**Adjusting the density of InN (zinc blende) by share of In replaced by Al**

The aim is to find the share of In replaced by Al at which the density of InN (zinc blende) reaches 3.880 g/cm³, within 0.200 g/cm³. This is determined by calculations with PET-OMat-S in UPET. The set of admissible settings is restricted to 0, 25, 50, 75 and 100 %.

At 25 %, the starting point, the calculation returns 6.104 g/cm³.

Being above the target, this result calls for a second run to show the direction of change. At 50 %, the value is 5.373 g/cm³.

The direction of the last step was correct, though the target was not yet reached. A run at 100 %, further along, yields 3.191 g/cm³.

A linear estimate based on the last two results places the target near 84 %. The run is made at the closest available setting, 75 %, and yields 4.412 g/cm³.

For the neighbouring settings 75 % and 100 %, the calculated values enclose the target of 3.880 g/cm³. Neither is within the tolerance, so the search closes without a result. The closest value, 4.412 g/cm³, belongs to 75 %, and a linear estimate places the target near 86 %.